### Finding the biaxial strain in the (0001) plane that gives LaAuGe (P6_3mc) a chosen mean nearest-neighbour distance

We want the mean nearest-neighbour distance of LaAuGe (P6_3mc) to come to 2.768 Å, within 0.003 Å, and ask which biaxial strain in the (0001) plane achieves this. The answer comes from PBEsol calculations in the unnamed code. Only the settings -1.5, -0.75, 0, +0.75 and +1.5 % are open to calculation, and no values in between can be tried.

At +1.5 %, the starting point, the result is 2.809 Å. So far the value is too high. Physics gives a clear hint here: stretching a crystal usually moves its atoms apart. Following that hint, we move to 0 % and obtain 2.780 Å.

The last two points, joined by a straight line, reach the target at about -0.62 %. At -0.75 %, the nearest setting, the result is 2.767 Å. That is close enough to the target of 2.768 Å, so we stop.